## Adjusting thickness of a film with (010) faces to reach a chosen minimum direct gap in Mg2ZnHgSe4 (Cm)

The task was to determine at which thickness of a film with (010) faces Mg2ZnHgSe4 (Cm) has a minimum direct gap of 1.78 eV to within 0.03 eV. I answered it with PBEsol runs in Quantum ESPRESSO 7.5. In this setup, runs are possible only at 4.2, 6.3, 8.4 and 10.5 Å.

The first run, at 10.5 Å, gave 1.64 eV. I started at the end of the available range and got a value that was too low. That leaves only the settings on one side, and I continued with 6.3 Å, which gave 1.96 eV.

Since 6.3 Å and 10.5 Å bracket the target, I tried 8.4 Å, between them, and got 1.79 eV. At 8.4 Å I obtained 1.79 eV, which meets the target. In total I needed three runs.